A search is made among 10 crystals with the spinel structure for a lattice parameter a of 8.45 Å, within 0.10 Å. One candidate at a time is calculated, with PBE in GPAW 26.7.0.

Known in advance for all candidates is the mean atomic mass, given in the following table.

| candidate | mean atomic mass (u) |
|---|---|
| CaY2S4 | 49.45 |
| HfFe2O4 | 50.60 |
| In2CdSe4 | 93.99 |
| Zn2GeO4 | 38.20 |
| Al2CdSe4 | 68.89 |
| Na2WSe4 | 77.96 |
| CaRh2O4 | 44.27 |
| ZnAl2S4 | 35.37 |
| Ga2CdSe4 | 81.11 |
| Lu2CdS4 | 84.37 |

Among crystals with the spinel structure, a higher mean atomic mass has mostly gone with a larger lattice parameter a in earlier results. The choice is guided by this. HfFe2O4 is calculated first. Its lattice parameter a comes out as 8.77 Å. Above target, so the next candidate has a lower mean atomic mass: CaY2S4 at 49.45 u, giving 11.50 Å. The rule of thumb fails for CaY2S4: its result lies further from the target. The mean atomic mass therefore does not decide alone. More candidates follow. Since the last value exceeds the target, a candidate with a lower mean atomic mass is chosen. Zn2GeO4 (38.20 u) gives 8.46 Å. The crystal sought has been found.